Finding the biaxial strain in the (0001) plane that gives Si (R-3) the wanted minimum direct gap

So here's the problem: for Si (R-3), what biaxial strain in the (0001) plane gives a minimum direct gap of 0.849 eV, to within 0.003 eV? We'll work it out with SCC-DFTB calculations in DFTB+ 25.1. The set of possible runs is limited to -2, -1, 0, +1 and +2 %.

At 0 %, the first calculation comes out at 0.826 eV. The result is too low. To find out which direction helps, we make a second run at -1 %, which comes out at 0.779 eV. Wrong direction. So we switch to the other side and try +1 %, which gives 0.850 eV. So the result falls within the tolerance, and the search is finished after three runs.